We seek the pressure at which AlBiO3 (R3m) has a density of 8.893 g/cm³, within 0.020 g/cm³. The answer comes from PET-MAD-S 1.6 calculations in UPET. The available settings are 0, 2.5, 5 and 7.5 GPa. No others can be used.

The search begins at 0 GPa, with a result of 8.449 g/cm³. The current result is too low. Because pressure raises the density, the search turned to 5 GPa, which gave 8.756 g/cm³.

The last two runs define a straight line. It meets the target near 7.2 GPa. The nearest setting we can use is 7.5 GPa, which gives 8.893 g/cm³. This is within the tolerance, and the search ends.